Finding the biaxial strain in the (001) plane at which the volume per atom of SiO2 (P1) is 17.53 Å³, within 0.02 Å³, took several PBEsol calculations in GPAW, which I describe below. The settings open to us are -1, -0.5, 0, +0.5 and +1 %, and no other values can be run.

I started at 0 % and got 17.38 Å³. Since the value was too low and stretching a crystal usually gives it more volume, the sensible next step was +1 %. It gave 17.54 Å³.

Since this lies within the tolerance, the search was complete after two runs. An interpolation between the runs puts exactly 17.53 Å³ at around +0.938 %.